The density of NbPt2Mo (Pm) depends on the biaxial strain in the (001) plane. The setting at which it reaches 15.34 g/cm³, within 0.02 g/cm³, is located here by calculations with MACE-MPA-0 in MACE 0.3.16. The available settings are restricted to -2, -1, 0, +1 and +2 %, and no intermediate values can be computed.

The initial run is made at 0 %. It gives 15.10 g/cm³. At this stage the result is too low. It is known that stretching a crystal usually lowers its density, and the search therefore moves to -1 %, where the value is 15.23 g/cm³.

A linear estimate from the last two results places the target near -1.8 %. The run is therefore made at -2 %, the closest setting available, and yields 15.33 g/cm³. This result agrees with the target of 15.34 g/cm³ within the tolerance, and the search ends after three runs.